Using SIESTA 5.4.2 with PBEsol, we locate the strain along [0001] under uniaxial stress at which SrNbSbS6 (P312) reaches a density of 3.75 g/cm³ to within 0.01 g/cm³. The available settings are limited to -3, -1.5, 0, +1.5 and +3 %.

Our starting point is +1.5 %, with a result of 3.65 g/cm³.
The current value is too low. Since stretching a crystal usually lowers its density, the next run uses 0 % and gives 3.68 g/cm³.
From a straight line through the two most recent runs, the target lies at roughly -3.5 %. At -3 %, the closest available setting, we find 3.75 g/cm³.
The search therefore ends after three runs, since the result falls within the tolerance.

The following table collects every run from this section, in the order of execution.

\begin{tabular}{lr}
\hline
strain (\%) & density (g/cm³) \\
\hline
1.5 & 3.65 \\
0 & 3.68 \\
-3 & 3.75 \\
\hline
\end{tabular}